Nb3WC2 (Cm): solving for the strain along [001] under uniaxial stress at a wanted density

Question: at what strain along [001] under uniaxial stress does the density of Nb3WC2 (Cm) reach 9.704 g/cm³, within 0.005 g/cm³? I answered this with PET-OMat-S calculations in UPET. The setting can only take the values -1, -0.5, 0, +0.5 and +1 %.

At -0.5 % the result is 9.749 g/cm³.

The value so far is too high. Since stretching a crystal usually lowers its density, the next setting to try is 0 %, which gives 9.726 g/cm³.

The last two runs, joined by a straight line, reach the target at roughly +0.48 %. At +0.5 %, the nearest possible setting, the result is 9.704 g/cm³.

The target was 9.704 g/cm³, and this result is within the tolerance, which ends the search.